This experiment searches 11 crystals that contain bismuth for a minimum direct gap of 2.21 eV, allowing 0.08 eV either way. Each candidate is calculated separately with PBE+D3(BJ), using VASP.

The mean nearest-neighbour distance of each candidate is known from earlier calculations and is listed in the table below.

```json
[
  {"candidate": "Bi3SbTe3Se3", "structure": "Pm", "mean nearest-neighbour distance (Å)": 2.9401},
  {"candidate": "Bi2Te3", "structure": "Pnma", "mean nearest-neighbour distance (Å)": 3.0089},
  {"candidate": "TiHgBi2O6", "structure": "P4mm", "mean nearest-neighbour distance (Å)": 2.0062},
  {"candidate": "Bi2Te2Se", "structure": "R3m", "mean nearest-neighbour distance (Å)": 3.0232},
  {"candidate": "BiSbTeSe2", "structure": "R-3m", "mean nearest-neighbour distance (Å)": 2.9067},
  {"candidate": "NaBiAsBr", "structure": "R3m", "mean nearest-neighbour distance (Å)": 2.8289},
  {"candidate": "Nb2PbBi2O9", "structure": "I4/mmm", "mean nearest-neighbour distance (Å)": 2.1134},
  {"candidate": "BiSbTe2Se", "structure": "Pm", "mean nearest-neighbour distance (Å)": 2.9698},
  {"candidate": "PbBi6Se10", "structure": "R-3m", "mean nearest-neighbour distance (Å)": 2.9206},
  {"candidate": "CuBiS2", "structure": "Pnma", "mean nearest-neighbour distance (Å)": 2.3621},
  {"candidate": "Bi5Sb3Se12", "structure": "Pm", "mean nearest-neighbour distance (Å)": 2.7628}
]
```

A guide for the search comes from earlier results for crystals that contain bismuth. Within this group, a larger mean nearest-neighbour distance mostly goes with a smaller minimum direct gap.

BiSbTe2Se is calculated first, and its minimum direct gap is 0.21 eV. The value is too low. We move to a smaller mean nearest-neighbour distance and take Nb2PbBi2O9 (2.1134 Å), which gives 2.20 eV. The result matches the target of 2.21 eV within the tolerance, and this crystal is the one sought. The search ends after two runs.